I had 9 crystals of space group P3m1 that contain selenium and wanted one with a density of states near the Fermi level of 0.26 states/eV per atom, give or take 0.02 states/eV per atom. Using PBE in CP2K 2026.2, I calculated the density of states near the Fermi level for one candidate after another. Here is the volume per atom of each candidate, as found in earlier calculations.

| candidate | volume per atom (Å³) |
|---|---|
| Co2Pd2Te2SeS | 18.24 |
| Ni2Pd2Te2SeS | 18.66 |
| AuBSe2 | 21.27 |
| Pd2Pt2Te2SeS | 20.53 |
| AuSn2SbSe5 | 26.17 |
| GaAuSe2 | 26.80 |
| AlAuSe2 | 26.26 |
| InAuSe2 | 29.52 |
| PtTeSe | 24.27 |

Among crystals of space group P3m1 that contain selenium, earlier results suggest that a larger volume per atom mostly goes with a lower density of states near the Fermi level. That gave me a way to choose.

The search opens with Co2Pd2Te2SeS, whose density of states near the Fermi level turns out to be 0.85 states/eV per atom. The value is too high, so the next candidate has a larger volume per atom: InAuSe2, at 29.52 Å³, giving 0.20 states/eV per atom. Falling short of the target, I turned to a crystal with a smaller volume per atom, GaAuSe2 at 26.80 Å³. It gives 0.27 states/eV per atom. That value is what I was looking for, so the search ends with this crystal.